Adjusting biaxial strain in the (11-20) plane to reach a set volume per atom for AlCo6Mo (P-6m2)

This section looks for the biaxial strain in the (11-20) plane at which the volume per atom of AlCo6Mo (P-6m2) is 11.62 Å³, within 0.02 Å³. All runs use SevenNet-l3i5 in SevenNet 0.13.0. The accessible settings are limited to -1.6, -0.8, 0, +0.8 and +1.6 %, and no intermediate values can be run.

The first run, at -1.6 %, gives 11.31 Å³. Because stretching a crystal usually gives it more volume, a value that is too low indicates which side to search next. The choice is -0.8 %, giving 11.37 Å³. Drawing a straight line through the last two results points to about +2.53 %. At +1.6 %, the nearest setting available, the result is 11.62 Å³. This is within the tolerance of the target, and the search ends.